Searching crystals of space group P2/m for a target minimum direct gap

Among 13 crystals of space group P2/m, we look for a minimum direct gap of 0.680 eV, give or take 0.100 eV. The candidates are calculated one after another using rev-vdW-DF2 in VASP 6.6.1. The table below lists the formation energy for every candidate, taken from earlier calculations.

```
candidate,formation energy (eV/atom)
ZnCdBr4,-1.063
MgZnBr4,-1.413
CdPbI4,-0.889
CaZnBr4,-1.660
ZnCdH4O4,-1.149
NiPtO4,-0.711
TiPtS4,-0.896
ZrPtS4,-1.001
CdPbCl4,-1.229
Sn2Se3S,-0.377
BiSbTeSe2,-0.251
CdPbBr4,-1.101
SnPbI4,-0.882
```

Earlier results for crystals of space group P2/m show that those with a higher formation energy mostly have a smaller minimum direct gap. We use this to guide the choice.

We start with ZnCdBr4, whose minimum direct gap comes out as 2.811 eV. That is too high, so the next candidate should have a higher formation energy: Sn2Se3S, with -0.377 eV/atom. It gives 0.662 eV. That matches the target of 0.680 eV, so this is the crystal we were looking for, found after two runs.